## Reaching a set density of states near the Fermi level in ScZrTaV (Pmm2) by varying the biaxial strain in the (001) plane

I looked for the biaxial strain in the (001) plane at which the density of states near the Fermi level of ScZrTaV (Pmm2) hits 1.114 states/eV per atom (tolerance 0.008 states/eV per atom), using PW91 in FLEUR MaX-R8.1. Relaxation was done separately, with PBEsol. Runs are only available at 0, +0.75, +1.5 and +2.25 %.

First run at 0 %, result 1.050 states/eV per atom. +0.75 % comes next, because the first run sat at the limit of the settings and fell short, leaving only one side. It gives 1.087 states/eV per atom. The last two runs, joined by a straight line, put the target near +1.30 %. The closest available, +1.5 %, gives 1.129 states/eV per atom. No setting reaches 1.114 states/eV per atom within the tolerance. +0.75 % and +1.5 % are neighbours and bracket it, but both miss. The closest is +1.5 % with 1.129 states/eV per atom, and a straight line between the two results crosses 1.114 states/eV per atom at about +1.23 %.